## Search over share of Lu replaced by Sc for a target volume per atom of Lu2AlGaO6 (R3)

For Lu2AlGaO6 (R3), the share of Lu replaced by Sc is varied until the volume per atom comes to 10.69 Å³, within 0.02 Å³. The calculations use SevenNet-0 in SevenNet. Calculations are limited to 0, 25, 50, 75 and 100 %.

A first calculation at 50 % yields 10.81 Å³.

Since one run cannot show the direction, and the value is above the target, the next run is at 75 %. It yields 10.68 Å³.

That meets the target of 10.69 Å³. Search complete.